Selecting from crystals of space group R3m that contain carbon by elastic constant C44

Which of 15 crystals of space group R3m that contain carbon has an elastic constant C44 of 93.63 GPa, within 6.00 GPa? We answer this by calculating the elastic constant C44 with PBE in the unnamed code, one candidate after the other. The table below lists the volume per atom of every candidate, as known from earlier calculations.

| candidate | volume per atom (Å³) |
|---|---|
| SiSnC2 | 13.36 |
| TiZnCS | 16.84 |
| TiZnTeC | 19.83 |
| TiZnSeC | 18.06 |
| Si4PbC5 | 11.96 |
| SiC | 10.50 |
| Al2CS | 15.72 |
| In2CS | 21.55 |
| TiTa2NbC4 | 10.99 |
| HfAlWC | 15.02 |
| TiZnCO | 12.86 |
| Si4SnC5 | 11.61 |
| GeSnC2 | 14.35 |
| Al2TeC | 19.59 |
| HgSnCO | 17.19 |

In earlier results for crystals of space group R3m that contain carbon, the elastic constant C44 has mostly been lower where the volume per atom is larger, so the volume per atom serves as a guide for picking candidates. Our first calculation, for TiZnSeC, gives an elastic constant C44 of 13.71 GPa. The target lies above this result, so the search continues with SiSnC2, which has a smaller volume per atom of 13.36 Å³. It yields 97.99 GPa. Its result is within the tolerance, so the search stops here with this crystal as the answer.